At which pressure does the lattice parameter a of Ga2O3 (R-3c) reach 5.054 Å, within 0.004 Å? I answer this with PBE calculations in GPAW. Runs are available at 0, 3, 6 and 12 GPa and at no other setting.

I begin with 0 GPa, which yields 5.093 Å. With the value too high, I look at what we know: pressure usually shortens the lattice parameters. This points me to 3 GPa, and that run gives 5.073 Å.

I fit a straight line to the last two runs and read off about 5.9 GPa. The run at 6 GPa, the nearest available setting, gives 5.055 Å. This is within the tolerance of the target, so I stop here after three runs.